**Which of the mercury-doped crystals has the wanted change in volume per atom**

The task is to find, among 17 mercury-doped crystals, one whose change in volume per atom is -0.89 % within 0.10 %. The change in volume per atom comes from SevenNet-0 calculations in SevenNet, run for one candidate at a time. Earlier calculations give the distance to the site's neighbours for every candidate, listed below.

```
candidate   crystal structure                                                                defect  mean distance to neighbours (Å)
Mg2ZnSe2S              Cmc2_1                                            Hg-doped, cell of 48 atoms                            2.647
Ga2SbP                    R3m                                            Hg-doped, cell of 32 atoms                            2.681
InAgS2                  I-42d                                            Hg-doped, cell of 32 atoms                            2.636
Al4C3                    R-3m                                            Hg-doped, cell of 28 atoms                            2.303
Cd2Si2As3P                 C2                                            Hg-doped, cell of 32 atoms                            2.672
AlIn5N6                    Cm                                            Hg-doped, cell of 36 atoms                            2.315
Ga2SeS2                I4_1md                                            Hg-doped, cell of 30 atoms                            2.628
PbTe                rock salt                                            Hg-doped, cell of 32 atoms                            3.253
AlGaAg2Se4                I-4                                            Hg-doped, cell of 32 atoms                            2.673
GaAlP2                  P-4m2                                            Hg-doped, cell of 32 atoms                            2.543
Al3Ga                    Cmmm                                            Hg-doped, cell of 32 atoms                            2.973
Al2GaInN4                  Pm                                            Hg-doped, cell of 32 atoms                            2.274
Sc6InCd                 P-6m2                                            Hg-doped, cell of 48 atoms                            3.174
InCu3O2                  R-3m                                            Hg-doped, cell of 24 atoms                            2.553
AlGaCu2O4               P-3m1                                            Hg-doped, cell of 32 atoms                            2.088
GaAlAs2                    Cm                                            Hg-doped, cell of 36 atoms                            2.627
AlInCdO4                  R3m  Hg-doped, +1.5% biaxial strain in the (0001) plane, cell of 28 atoms                            2.359
```

Among mercury-doped crystals, a larger distance to the site's neighbours has mostly gone with a smaller change in volume per atom in earlier results, so the next candidate is chosen accordingly.

For Hg-doped Al3Ga, the first candidate, the result is 1.61 %. That is too high, so the next pick has a larger distance to the site's neighbours: Hg-doped PbTe, with 3.253 Å. It gives -0.83 %. This is close enough to -0.89 %, and the search ends here after two runs.